Screening crystals of space group Amm2 for isotopically pure lattice thermal conductivity at 300 K

The aim is a crystal among 10 crystals of space group Amm2 whose isotopically pure lattice thermal conductivity at 300 K is 25.2 W/(m K), within 1.0 W/(m K). The isotopically pure lattice thermal conductivity at 300 K is obtained with PET-MAD-S 1.6 in UPET for one candidate after another. The table lists the known mean atomic mass of every candidate.

```json
[
  {"candidate": "AlGa3Sb4", "mean atomic mass (u)": 90.4},
  {"candidate": "Ga4Sb3As", "mean atomic mass (u)": 89.9},
  {"candidate": "Al2Ga2SbAs3", "mean atomic mass (u)": 67.5},
  {"candidate": "In4Sb3As", "mean atomic mass (u)": 112.4},
  {"candidate": "Ga4SbAs3", "mean atomic mass (u)": 78.2},
  {"candidate": "In4SbAs3", "mean atomic mass (u)": 100.7},
  {"candidate": "AlGa3P4", "mean atomic mass (u)": 45.0},
  {"candidate": "Al4Sb3As", "mean atomic mass (u)": 68.5},
  {"candidate": "Ga3AlAs4", "mean atomic mass (u)": 67.0},
  {"candidate": "Al2Ga2SbP3", "mean atomic mass (u)": 51.0}
]
```

For crystals of space group Amm2, earlier results link the mean atomic mass to the isotopically pure lattice thermal conductivity at 300 K: where the mean atomic mass is higher, the isotopically pure lattice thermal conductivity at 300 K is mostly lower. The choice of candidates follows this.

In4SbAs3 comes first and gives an isotopically pure lattice thermal conductivity at 300 K of 11.8 W/(m K). Since the value is below the target, Ga4SbAs3 is chosen for its lower mean atomic mass of 78.2 u. Its result is 25.1 W/(m K). The crystal matches the target of 25.2 W/(m K). The search ends after two runs.